## Screening crystals of space group R3m that contain nitrogen by density

Using MACE-MPA-0 in MACE, we calculate the density of 15 crystals of space group R3m that contain nitrogen one after the other until one of them comes within 0.200 g/cm³ of 5.987 g/cm³. Each candidate's mean atomic mass is already available and is shown in the table.

```json
[
  {"candidate": "BaHfN2", "mean atomic mass (u)": 86},
  {"candidate": "B4As3N", "mean atomic mass (u)": 35},
  {"candidate": "Sc2AlIn2N5", "mean atomic mass (u)": 42},
  {"candidate": "Al2Ga3As4N", "mean atomic mass (u)": 58},
  {"candidate": "Al2Ga3As2N3", "mean atomic mass (u)": 45},
  {"candidate": "AlInSbN", "mean atomic mass (u)": 69},
  {"candidate": "HfWCN", "mean atomic mass (u)": 97},
  {"candidate": "InBN2", "mean atomic mass (u)": 38},
  {"candidate": "Y2Sc2InN5", "mean atomic mass (u)": 45},
  {"candidate": "ZrHfCN", "mean atomic mass (u)": 74},
  {"candidate": "Ga2In5N7", "mean atomic mass (u)": 58},
  {"candidate": "B4Sb2PN", "mean atomic mass (u)": 41},
  {"candidate": "YSc2AlN4", "mean atomic mass (u)": 33},
  {"candidate": "NbVCN", "mean atomic mass (u)": 42},
  {"candidate": "Ga7As3PN3", "mean atomic mass (u)": 56}
]
```

For crystals of space group R3m that contain nitrogen, earlier calculations show that the density is mostly higher where the mean atomic mass is higher. We made use of this trend when choosing candidates.

For NbVCN, the first candidate, the calculated density is 6.985 g/cm³. The result is above the target. We therefore pick B4As3N, whose mean atomic mass is lower at 35 u, and obtain 4.790 g/cm³. The next candidate is chosen with a straight line through the last two results, which meets the target at a mean atomic mass of about 39 u. This is closest to InBN2 (38 u), which gives 5.981 g/cm³. This crystal is the one the search was after. Finding it took three runs in total.